A crystal with the wanted maximum zone-centre phonon frequency without LO shift among crystals that contain aluminium

The question was which of these 8 crystals that contain aluminium has a maximum zone-centre phonon frequency without LO shift of 203.89 cm⁻¹, give or take 10.00 cm⁻¹. I ran the candidates one by one with PBE+D3(BJ)-ATM in the unnamed plane-wave code.

The table lists the mean atomic mass of each candidate. These values were known beforehand.

```
candidate           mean atomic mass (u)
AlAu2 (I4/mmm)                    140.31
AlGaIn2O6 (P-6m2)                  42.23
AlN (P6_3/mmc)                     20.49
AlN (wurtzite)                     20.49
AlPO4 (I-4)                        20.33
AlN (zinc blende)                  20.49
AlGaIn2S6 (P-6m2)                  51.87
AlGaIn2Se6 (P-6m2)                 80.02
```

For crystals that contain aluminium, earlier results show a clear trend. A higher mean atomic mass usually means a lower maximum zone-centre phonon frequency without LO shift. So I picked candidates with that in mind.

AlN (zinc blende) came first, with a result of 652.55 cm⁻¹. Too high. Next was AlGaIn2Se6, with a higher mean atomic mass of 80.02 u. The result was 349.91 cm⁻¹. The value was too high, so the next candidate needed a higher mean atomic mass. AlAu2 has 140.31 u. Its result was 199.84 cm⁻¹. That matches 203.89 cm⁻¹ within the tolerance. This is the one. It took three runs.